Among 11 crystals that contain indium, the aim is one with a band gap of 0.428 eV, give or take 0.030 eV. The band gap is calculated with LDA in GPAW 26.7.0 for one candidate after another. Structural relaxation was done beforehand, with PBE+D3(BJ).

Each candidate comes with a known mean atomic mass, shown in the following table.

| candidate | structure | mean atomic mass (u) |
|---|---|---|
| AlInTe3 | Cm | 104.92 |
| GaInSe2 | P6_3mc | 85.62 |
| AlGa4In3Se8 | P3m1 | 80.13 |
| In2Cu | I4/mmm | 97.73 |
| GaIn2SeS3 | P3m1 | 67.79 |
| Ga3In5Se6S2 | P3m1 | 82.58 |
| Al2Ga5InSe8 | P3m1 | 71.82 |
| AlGaIn2Se3S | P3m1 | 74.41 |
| In2PCl | R3m | 74.02 |
| In2Sb2Te5Se | Pm | 119.01 |
| AlInTeSe | Pm | 87.09 |

Guided by earlier results for crystals that contain indium, the search relies on the finding that those with a higher mean atomic mass mostly show a smaller band gap.

Starting with GaInSe2, the calculation gives 0.196 eV.

Since the value is below the target, AlGaIn2Se3S follows, its mean atomic mass of 74.41 u being lower. It returns 0.445 eV.

This crystal fits, and the search ends here.